### Finding a target Fermi velocity among crystals of four elements

You wanted to know which of the 10 crystals of four elements has a Fermi velocity of 4.2 ×10⁵ m/s, within 0.1 ×10⁵ m/s. Since the Fermi velocity has to be calculated for one candidate at a time, I ran them one after another with r2SCAN in Quantum ESPRESSO. For the structures, I took the ones previously relaxed with PBEsol.

The mean atomic mass, which did not need calculating, is given for each candidate in the table below.

```
candidate  structure  mean atomic mass (u)
TiTaCN          P3m1                 63.71
ScZrTaV         Pmm2                 92.02
TaVCN           P3m1                 64.48
HfNbCN        P4/mmm                 74.35
ScAlCdPt       F-43m                 94.86
MnCoPdPt        Pmmm                103.84
NiPdPtRu        Pmmm                115.32
MgCuNF          P3m1                 30.21
TiRuCN          P3m1                 43.74
FeNiPdPt        Pmmm                104.01
```

In earlier results for crystals of four elements, the ones with a higher mean atomic mass mostly have a higher Fermi velocity too, so I picked candidates with that in mind.

For TiRuCN, the first one I calculated, the result was 3.0 ×10⁵ m/s.

Since the result was below the target, I moved to TiTaCN, with a higher mean atomic mass of 63.71 u, and got 2.6 ×10⁵ m/s.

The rule of thumb failed for TiTaCN, whose result lay further from the target, so the mean atomic mass alone does not settle it. The search continued from that point. To bring the value up, the next candidate needed a higher mean atomic mass, so I took ScZrTaV (92.02 u), which gave 3.3 ×10⁵ m/s.

This was too low, which called for a higher mean atomic mass. I chose FeNiPdPt at 104.01 u, and the result was 4.1 ×10⁵ m/s.

That makes this crystal the one being looked for, and the search stops here.